The aim is to find the thickness of a film with (111) faces at which Rb2PdCl6 (Fm-3m) has a mean nearest-neighbour distance of 2.5768 Å, to within 0.0010 Å. The runs use PBEsol in CP2K 2026.2. Only the settings 5.7, 11.4, 17.1 and 22.8 Å are available, so the search is limited to these values.

Run one is at 11.4 Å. It gives 2.5713 Å. Since the value is too low and one run cannot tell the direction, we also run at 17.1 Å. The result is 2.5762 Å. The value lies within the tolerance of the target, so no further runs are needed.